Among 14 films with (001) faces, I wanted one with an ionisation energy of 6.044 eV, to within 0.200 eV. The ionisation energy was calculated with PBEsol in Quantum ESPRESSO for one candidate at a time. The table below gives the band gap of each candidate, taken from earlier calculations.

| candidate | crystal structure | film | band gap (eV) |
|---|---|---|---|
| Sr10H2N5F3(001) | – | 13 Å, H at the surface | 1.3 |
| SiO2(001) | P4_32_12 | 9.1 Å | 3.2 |
| La2SO6(001) | C2/c | 15.9 Å | 4.0 |
| LaScO3(001) | Pnma | 5.6 Å | 3.5 |
| NaClO4(001) | Cmcm | 14.2 Å | 5.6 |
| Li4HN(001) | – | 10 Å, Li at the surface | 1.0 |
| TiGeO4(001) | P2_1/c | 9.8 Å | 2.0 |
| CaCl2(001) | Pnnm | 10.3 Å | 5.1 |
| Cs2Te(001) | Pnma | 22.8 Å | 1.8 |
| Hf3SnO8(001) | Immm | 6.8 Å | 3.2 |
| LiNbO3(001) | C2/c | 19.6 Å | 2.8 |
| CaTiO3(001) | Pnma | 8.0 Å | 2.3 |
| PbS(001) | rock salt | 14.8 Å | 0.7 |
| KF(001) | rock salt | 21.2 Å | 5.3 |

For films with (001) faces, earlier results point to a pattern: a larger band gap usually comes with a higher ionisation energy. That is what I went by here. I began with PbS(001) and got 4.288 eV. To bring the value up I chose CaTiO3(001), with a larger band gap (2.3 eV). It gives 6.147 eV. This crystal fits the target within the tolerance, and I stopped the search after two runs.